Our target is a basal-plane Drude plasma energy of 3.93 eV, within 0.10 eV, among 10 crystals that contain silicon. The basal-plane Drude plasma energy is calculated one crystal at a time with r2SCAN in VASP 6.6.1. Here is the Fermi velocity for each candidate, taken from earlier calculations.

```
candidate  structure  mean Fermi velocity (×10⁵ m/s)
MoSiC2           R3m                            3.19
NbVSi           P3m1                            4.82
WSiC            I4mm                            4.99
YSi2          I4/mmm                            8.45
TaSiC2          P3m1                            3.39
HfWSi           I4mm                            4.48
TaSiC2           R3m                            3.79
WSiC2            R3m                            3.50
IrRuSiGe        P4mm                            5.43
SrSi2         P6/mmm                            6.65
```

Earlier results give a guide for crystals that contain silicon: when the Fermi velocity is higher, the basal-plane Drude plasma energy is mostly higher as well. Our first calculation, for TaSiC2 (P3m1), gives 3.79 eV. That is too low, so next we take a crystal with a higher Fermi velocity: WSiC2, whose Fermi velocity is 3.50 ×10⁵ m/s. It gives 3.90 eV. So this is the crystal we wanted, and the search ends here.